Task: find the biaxial strain in the plane normal to [001] at which the volume per atom of SnTe (rock salt) reaches 29.3 Å³ within 0.1 Å³, using PBEsol calculations in the unnamed plane-wave code. Runs can be made at -3, -2.5, -1, 0, +0.5, +1, +1.5 and +3 % only.

At +3 %: 33.0 Å³. Stretching a crystal usually gives it more volume. With the value too high, the search moves to +1 %, which gives 31.7 Å³. The last two runs, joined by a straight line, point to about −2.69 %. At −2.5 %, the closest available, the result is 29.6 Å³. A straight line through the last two runs reaches the target near −3.00 %. The nearest available setting, −3 %, gives 29.3 Å³. This lies within the tolerance. Done after four runs.

The table below gathers these runs in sequence.

\begin{tabular}{lr}
\hline
strain (\%) & volume per atom (Å³) \\
\hline
3 & 33.0 \\
1 & 31.7 \\
-2.5 & 29.6 \\
-3 & 29.3 \\
\hline
\end{tabular}